**Searching crystals that contain tungsten for a target Young's modulus**

This search goes through 12 crystals that contain tungsten looking for a Young's modulus of 378.0 GPa, within 6.0 GPa. We run PET-OMat-S in UPET 0.3.1 on one candidate at a time. The table below collects the formation energy of each candidate, taken from earlier calculations.

```
candidate           formation energy (eV/atom)
WMoSi4 (Cmmm)                            -0.41
Hf3Al2W3C4 (P-3m1)                       -0.46
WMo3 (P2/m)                              -0.01
TaNb4W8Mo (Amm2)                         -0.05
Ta2PtW (P4/mmm)                          -0.28
NbW3Si7Ge (Cm)                           -0.32
TiTaCo9W (P3m1)                          -0.20
Al4W4BiSb3 (Imm2)                         0.22
WMoB (P3m1)                              -0.17
NbWSi2C4 (P3m1)                           0.13
VWB4 (P-6m2)                             -0.47
TaW4 (Fmmm)                              -0.04
```

Among crystals that contain tungsten, a higher formation energy has mostly gone with a lower Young's modulus in earlier results, so that is our guide here.

The search opens with TaW4. Its Young's modulus is 303.2 GPa. Since we fell short, the next candidate is TiTaCo9W, whose formation energy is lower at -0.20 eV/atom. It comes out at 307.2 GPa. The value is too low, so we went for WMoSi4, which has a lower formation energy of -0.41 eV/atom. It gives 380.2 GPa. With that, we have found the crystal we wanted, and no further candidates need checking.